Target band gap for Zr2HfSe6 (R-3): search over number of layers

Goal: a band gap of 0.597 eV for Zr2HfSe6 (R-3), within 0.007 eV, by varying the number of layers. All runs use PBE in CP2K. Geometries were relaxed with r2SCAN+D3(BJ) in a preceding step. The available settings are 1, 2, 3 and 4 layers. Runs at other settings are not possible.

At 4 layers, the first calculation gives 0.461 eV. Result of the first run, at the edge of the range: too low. The search therefore moves to the only side left and runs 3 layers, obtaining 0.484 eV. Not far enough yet. The run at 2 layers, further in the same direction, gives 0.516 eV. Since the last step fell short, the next run goes on to 1 layer and gives 0.595 eV. That is close enough to 0.597 eV, and no further runs are made.